I wanted to find the pressure at which H5C9SClO (P-1) had a band gap of 2.72 eV, to within 0.02 eV, and ran evGW0@r2SCAN calculations in VASP 6.6.1 to find it. All structures had been relaxed with r2SCAN+D3(BJ) first, and the calculations here were done on those. Runs were possible at 0, 1.5, 3 and 4.5 GPa and at no other settings.

I started at 0 GPa, which gave 3.15 eV. The result from the first run, made at an end setting, was too high. Because no setting existed past that end, the search could only continue in one direction, and 1.5 GPa gave 2.91 eV.

From a linear estimate based on the last two runs, the target lay at about 2.7 GPa. I used 3 GPa, the nearest setting available, and got 2.76 eV. Right direction, not far enough. The next run, further along at 4.5 GPa, gave 2.66 eV. No setting hit the target. The results for 3 GPa and 4.5 GPa, which are neighbours among the available settings, bracketed 2.72 eV, but neither was within the tolerance. The closest was 3 GPa at 2.76 eV, and a straight line between the two results reaches the target at about 3.6 GPa.